### Crystals of three elements: selection by band gap

Among 8 crystals of three elements, one is sought whose band gap lies within 0.10 eV of 0.51 eV. The band gap is obtained candidate by candidate from r2SCAN+D4 calculations in the unnamed code. The calculations start from structures relaxed beforehand with PBE.

The following table gives the known mean atomic mass of every candidate.

| candidate | mean atomic mass (u) |
|---|---|
| TmCuAs2 (P4/nmm) | 96 |
| GaIn2N3 (Cm) | 57 |
| InCuO2 (P6_3/mmc) | 53 |
| GaIn3O6 (R3) | 51 |
| GdCuAs2 (P4/nmm) | 93 |
| Mg3ZnO4 (R-3m) | 25 |
| In3Sb2As (C222_1) | 110 |
| Ga3InO6 (R3) | 42 |

The choice is guided by earlier results for crystals of three elements, in which a higher mean atomic mass is mostly accompanied by a smaller band gap.

The search begins with GaIn2N3, which gives 0.36 eV. The value lies below the target, so InCuO2, whose mean atomic mass of 53 u is lower, is calculated next, giving 0.49 eV. The result falls within the tolerance of the target, so this is the crystal being sought.